What pressure brings the density of AlRu (CsCl type) to a target value

To find the pressure at which the density of AlRu (CsCl type) comes to 8.06 g/cm³ (within 0.02 g/cm³), I ran PBEsol calculations in the unnamed plane-wave code. Keep in mind that calculations could only be done for 0, 2.5, 5 and 10 GPa.

Starting at 10 GPa, the result is 8.41 g/cm³.

Here the physics helps: pressure raises the density. With the current value too high, the search moves to 5 GPa, giving 8.25 g/cm³.

A straight line through the last two runs reaches the target at about -0.9 GPa. The nearest available setting is 0 GPa, which gives 8.07 g/cm³.

With that, the target is met within tolerance and no further runs are needed.